### A screen of crystals of four elements by minimum direct gap

Which of 13 crystals of four elements has a minimum direct gap of 0.566 eV, within 0.100 eV? The minimum direct gap is calculated for one candidate at a time. The calculations use WC in GPAW 26.7.0. A separate method was used for the structures. They were relaxed with r2SCAN first. The mean atomic mass is already available for all candidates. The table gives it.

| candidate | mean atomic mass (u) |
|---|---|
| Cd3HgSe2S2 (P3m1) | 95 |
| CuCNO (Cm) | 26 |
| ZrHf2TiO8 (Cmmm) | 52 |
| CaCu2GeTe4 (I-42m) | 94 |
| Mg2Cd2Te3S (Pmm2) | 86 |
| Mg4Si3GeN8 (P1) | 23 |
| Cs2SnI3Br3 (R3m) | 112 |
| Al2CuAgO4 (P-6m2) | 36 |
| SrTi2PbO6 (Amm2) | 49 |
| Zn4AlInO7 (P6_3/mmc) | 40 |
| CuCSN (P6_3mc) | 30 |
| LaLuTa2O8 (P2) | 67 |
| NaTi2BiO6 (R3) | 42 |

The choice is guided by earlier results. In crystals of four elements, the mean atomic mass and the minimum direct gap mostly move in opposite directions. A higher mean atomic mass points to a smaller minimum direct gap. Zn4AlInO7 is calculated first. The result is 1.226 eV. Too high. The next candidate needs a higher mean atomic mass. That is ZrHf2TiO8, at 52 u. Its result is 2.593 eV. Against the rule of thumb, ZrHf2TiO8 moved the result away from the target. The mean atomic mass is not the only factor. The search continues. As the value is too high, I went on to Cd3HgSe2S2, whose mean atomic mass of 95 u is higher. The calculation gives 0.154 eV. A linear estimate points to a mean atomic mass of roughly 88 u. Of the remaining crystals, Mg2Cd2Te3S is closest, with 86 u. The calculation gives 1.031 eV. The last two results define a straight line. That line meets the target at a mean atomic mass near 91 u. So CaCu2GeTe4 is next, at 94 u. It yields 0.590 eV. The search ends here. This crystal is the one sought.